Calculations with PBE+D3(BJ), performed in GPAW 26.7.0, are used to find the biaxial strain in the (0001) plane that brings the band gap of W4SeS7 (P3m1) to 0.54 eV within 0.02 eV. Runs are possible at 0, +0.8, +1.6 and +2.4 % only, and no other settings were considered.

Starting at 0 %, the calculation yields 0.73 eV. A value that was too high was obtained at the extreme setting used first, so that only one side of the range was left to be searched. The calculation with +1.6 % gave 0.55 eV. The target value, 0.54 eV, is thus reached within the tolerance, and the search was stopped.